Locating the pressure at which CSO (R3m) reaches a target minimum optical phonon frequency

For CSO (R3m), we search for the pressure that brings the minimum optical phonon frequency to 128 cm⁻¹ within 3 cm⁻¹. Each run is an HSE06+D3 calculation in VASP. Only the settings 0, 1, 2 and 3 GPa can be computed, and the search is restricted to these values.

The search begins at 0 GPa, with a result of 86 cm⁻¹. Because the first run already sat at the end of the range and came out too low, every remaining setting lies on one side of it. We therefore continued with 1 GPa and obtained 111 cm⁻¹.

A linear estimate from the last two runs puts the target near 1.7 GPa. We run at 2 GPa, the closest setting available, and get 128 cm⁻¹. That is close enough to the target of 128 cm⁻¹, and the search stops after three runs.